Target: a work function of 3.880 eV, within 0.050 eV. Candidates: 10 films with (100) faces that contain carbon. Method: PBEsol in VASP, one calculation at a time. The table lists the mean nearest-neighbour distance of each candidate. The values come from earlier calculations.

| candidate | crystal structure | film | mean nearest-neighbour distance (Å) |
|---|---|---|---|
| Nb3MoCN2(100) | I4mm | 6.5 Å | 2.0841 |
| ZrHfC2(100) | P4/nmm | 4.9 Å | 2.2592 |
| NbCrC(100) | P4/nmm | 7.7 Å | 2.0032 |
| SiC(100) | Pmma | 4.5 Å | 1.7449 |
| Si2Ge2SnC(100) | Imm2 | 5.6 Å | 2.0977 |
| Ti3Si2C(100) | – | 10 Å, C at the surface | 2.2299 |
| Si3GeC2(100) | I-4m2 | 4.9 Å | 1.9500 |
| YNi2B2C(100) | I4/mmm | 3.5 Å | 1.7972 |
| RuC2(100) | Pmmn | 6.4 Å | 1.6300 |
| Si2GeSnC2(100) | I-4m2 | 6.9 Å | 2.0083 |

Earlier results for films with (100) faces that contain carbon show a trend. Those with a larger mean nearest-neighbour distance mostly have a smaller work function. This guides the choice. Start with Ti3Si2C(100). Result: 3.047 eV. The last result is too low. So a crystal with a smaller mean nearest-neighbour distance is next: Si3GeC2(100), with 1.9500 Å. It gives 4.963 eV. From the last two results, a straight line gives a mean nearest-neighbour distance of about 2.1082 Å. The candidate Si2Ge2SnC(100), at 2.0977 Å, is nearest. It gives 4.798 eV. The search ends without a match. The results so far and the search rule place the wanted mean nearest-neighbour distance between 2.0977 Å and 2.2299 Å. No untried candidate has a mean nearest-neighbour distance in that range. The closest result was that of Ti3Si2C(100), at 3.047 eV.